### Matching a wanted Young's modulus among crystals that contain oxygen

Which of 11 crystals that contain oxygen has a Young's modulus of 194.0 GPa, within 6.0 GPa? To answer this, the candidates are calculated one at a time with SevenNet-0 in SevenNet.

Below, the volume per atom of each candidate is given. All values stem from earlier calculations.

| candidate | structure | volume per atom (Å³) |
|---|---|---|
| ScInSi2O7 | C2 | 12.1 |
| ZnAl4CuO8 | F-43m | 9.8 |
| ZrHfCd2O6 | P4/mmm | 14.0 |
| HfNbIr2O8 | C2/m | 11.8 |
| AlGaAg2O4 | Pc | 13.7 |
| LiZnPO4 | Pnma | 10.5 |
| Li2TaPO6 | R3 | 9.1 |
| HfTiO | P2/m | 13.7 |
| Al2SnPbO6 | R3 | 11.3 |
| YTaGe2O8 | I-4 | 10.9 |
| Al3InO6 | Pc | 9.4 |

Among crystals that contain oxygen, the volume per atom and the Young's modulus mostly move in opposite directions. So a larger volume per atom points to a lower Young's modulus. This guides the next choice.

First, YTaGe2O8 is calculated. The result is 186.7 GPa. This lies below the target. A crystal with a smaller volume per atom is tried next: ZnAl4CuO8, at 9.8 Å³. The result is 193.8 GPa. So this crystal meets the target of 194.0 GPa. The search stops.